### A crystal among crystals that contain gallium with the target minimum direct gap

My goal was to find, among 12 crystals that contain gallium, one whose minimum direct gap comes to 3.628 eV within 0.100 eV. I ran r2SCAN+rVV10 calculations in VASP 6.6.1 for one candidate at a time. All structures had been relaxed with r2SCAN first, and I used them as they were.

These are the candidates, each with its known mean atomic mass:

| candidate | structure | mean atomic mass (u) |
|---|---|---|
| Lu2AlGaO6 | Cm | 54.26 |
| Sc5GaN6 | C2/m | 31.55 |
| Al5GaAs2P4 | Cm | 39.86 |
| LiGaSeS | I2_12_12_1 | 46.92 |
| GaB4N5 | R3m | 18.30 |
| AlGa2InSb4 | R3m | 96.04 |
| LiGaO2 | I4_1/amd | 27.17 |
| GaIn3N4 | P3m1 | 58.78 |
| Ga2O3 | R-3c | 37.49 |
| Sc4GaN5 | R-3m | 31.96 |
| AlGa2Sb2As | Imm2 | 80.81 |
| AlGa5Sb6 | P3m1 | 92.18 |

The choice was guided by earlier results on crystals that contain gallium: those with a higher mean atomic mass mostly have a smaller minimum direct gap.

The first candidate was LiGaSeS. Its minimum direct gap is 3.122 eV. Too low. Next I took Ga2O3, whose mean atomic mass is lower (37.49 u), and got 3.688 eV. So this one fits, and I did not need to look further.